We ask which of 9 crystals that contain sodium has an entropy at 298 K of 39.1 J/(K·mol of atoms), within 0.8 J/(K·mol of atoms). The entropy at 298 K is calculated with PET-OMAD-S in UPET, one candidate at a time.

For every candidate, the mean atomic mass is known in advance and is given in the following table.

```
candidate             mean atomic mass (u)
NaLiN2O6 (R-3)                       15.39
NaMg5 (P-62m)                        24.09
Na2Se (antifluorite)                 41.65
NaRhO2 (R-3m)                        39.47
KNa3Mg4Sb4 (I4mm)                    57.69
BaNaP (P-62m)                        63.76
Na2LiPb (F-43m)                      65.03
NaInS2 (R-3m)                        50.48
NaLi2Co3O6 (C2/m)                    25.81
```

The choice of candidates is guided by earlier results for crystals that contain sodium, in which a higher mean atomic mass usually came with a higher entropy at 298 K.

The search starts with NaLiN2O6, whose entropy at 298 K is found to be 20.1 J/(K·mol of atoms). As the value is too low, the next candidate should have a higher mean atomic mass. For NaInS2, with 50.48 u, the calculation gives 32.4 J/(K·mol of atoms). This is too low, so a crystal with a higher mean atomic mass is chosen next: BaNaP, with a mean atomic mass of 63.76 u. It gives 38.6 J/(K·mol of atoms). The search thus ends with this crystal, which matches the target of 39.1 J/(K·mol of atoms) within the tolerance. In total it took three runs.